The aim was to find the biaxial strain in the (001) plane at which the volume per atom of ZrZnAgC2 (I-4m2) reached 18.203 Å³, within 0.030 Å³. Calculations with PBEsol in SIESTA were used to answer this. Only the settings -2.4, -1.6, -0.8 and 0 % were available for the runs.

At 0 %, the first run gave 18.555 Å³. The current value was too high, and stretching a crystal usually gives it more volume. Accordingly, -1.6 % was chosen as the next setting. Its run gave 18.193 Å³. This met the tolerance, and no further runs were needed. In total, two runs were made. Interpolating between the runs, exactly 18.203 Å³ would have been reached at about -1.556 %.